This search covers 11 crystals that contain bromine. The target is a longitudinal speed of sound of 3.9 km/s, within 0.1 km/s, and each candidate gets its own r2SCAN run in VASP. Each candidate's mean atomic mass is given here:

```
candidate,structure,mean atomic mass (u)
RbBrO3,R3m,43
Cs2BrCl,Heusler,95
CsPbBr3,cubic perovskite,116
SrCa2AsBr3,P4/mmm,69
AgBr,rock salt,94
KTlBr2,P-3m1,101
Cs2AgBiBr6,Fm-3m,106
HfTiBr6,Fm-3m,88
CsGeI2Br,P4/mmm,108
Ca3AsBr3,Pm-3m,62
CsRbCd2Br6,Fm-3m,92
```

Earlier results show a trend for crystals that contain bromine. A higher mean atomic mass usually comes with a lower longitudinal speed of sound. We choose candidates with this in mind.

We start with Cs2AgBiBr6, which gives 2.8 km/s. Below target. SrCa2AsBr3 has a lower mean atomic mass, 69 u, and gives 4.3 km/s. This is too high, so we pick a crystal with a higher mean atomic mass: HfTiBr6, at 88 u. It gives 3.9 km/s. This crystal fits, and the search is done after three runs.